Using r2SCAN in the unnamed code, we calculate the volume per atom of one candidate at a time, looking among 15 crystals of space group P-3m1 for one that gives 9.79 Å³ within 0.80 Å³. The table below gives the mean atomic mass of each candidate, which we know beforehand.

| candidate | mean atomic mass (u) |
|---|---|
| LaAl2Ge2 | 68 |
| Cs3Sn2PbBr9 | 104 |
| NbV2C3 | 38 |
| Cu3IBr2 | 80 |
| Ag2GePbO4 | 70 |
| Cu2Sn3 | 97 |
| CaCd2Sb2 | 102 |
| CuAg5Sn6 | 110 |
| Al2Ni | 38 |
| Sr5Ta2Nb2O15 | 51 |
| MgHfIn2O6 | 53 |
| Sn3Te2Se | 115 |
| Zr2TiN3 | 45 |
| Ti3Mo3C2N4 | 43 |
| GaBP2 | 36 |

Earlier results tell us something helpful about crystals of space group P-3m1: those with a higher mean atomic mass mostly have a larger volume per atom. We let this guide the search. Starting with CaCd2Sb2, we get a volume per atom of 28.95 Å³. Too high. The next candidate should have a lower mean atomic mass, so we take NbV2C3, at 38 u, and get 9.72 Å³. This crystal matches the target closely enough, and the search is complete.